I am searching for the biaxial strain in the (001) plane that brings the volume per atom of LiPtSi (half-Heusler) to 15.29 Å³, within 0.02 Å³. Each run is a PBEsol calculation in VASP. My runs have to be done at one of 0, +1, +2 and +3 %.

At 0 % the result is 15.19 Å³. So far the result is too low. I know that stretching a crystal usually gives it more volume, so the next setting to try was +1 %. It gave 15.28 Å³. That matches 15.29 Å³ within tolerance. Done.